## Finding the biaxial strain in the (010) plane at which H4C9N2O (C2/m) reaches a given minimum direct gap

We wish to determine the biaxial strain in the (010) plane for which H4C9N2O (C2/m) has a minimum direct gap of 3.74 eV, allowing a tolerance of 0.01 eV. Each trial is a calculation with DD-RSH-CAM, carried out in the unnamed plane-wave code. All structures entered the calculations in the form obtained from an earlier relaxation with HSE06+D3. Runs may be carried out at -2, -1, 0, +1 and +2 %, and at no other settings.

The calculation at 0 %, our starting point, gives 3.89 eV. The result lies above the target. To learn in which direction to move, we make a second run at −1 % and obtain 3.81 eV. Drawing a straight line through the two most recent points, we expect the target at roughly −1.9 %. The closest setting we can use is −2 %. It gives 3.74 eV. This lies within the tolerance of the target, and the search ends here after three runs.

The table that follows records each of the preceding runs, listed in the order in which they were carried out.

```
strain (%),minimum direct gap (eV)
0,3.89
-1,3.81
-2,3.74
```